## The biaxial strain in the (001) plane needed for a set band gap of ZrSi2GeO8 (C2/m)

At which biaxial strain in the (001) plane does the band gap of ZrSi2GeO8 (C2/m) reach 2.838 eV, within 0.007 eV? Answered by LDA calculations in FLEUR. Relaxation of the structures was done earlier, with r2SCAN. Runs are possible only at 0, +0.8, +1.6 and +2.4 %.

Beginning at 0 %: 2.881 eV. Too high at the first run, which used the outermost setting. The next run therefore uses +1.6 % and gives 2.792 eV.

A straight line through the last two results points to about +0.77 %. +0.8 % is the nearest setting and gives 2.834 eV. The target of 2.838 eV is met within tolerance, so the search stops here.